## Search over biaxial strain in the (0001) plane for a wanted mean nearest-neighbour distance of CsLuS2 (P6_3/mmc)

Calculations with PBEsol in GPAW determine the biaxial strain in the (0001) plane that brings the mean nearest-neighbour distance of CsLuS2 (P6_3/mmc) to 2.885 Å within 0.003 Å. Runs are possible only at -3, -1.5, 0, +1.5 and +3 %.

Run 1 at 0 %: 2.870 Å. As stretching a crystal usually moves its atoms apart, a value that is too low points to +3 %. That run gives 2.904 Å.

A straight line through the last two results points to about +1.3 %. The nearest setting, +1.5 %, gives 2.887 Å. That matches 2.885 Å within tolerance, and the search stops here, after three runs.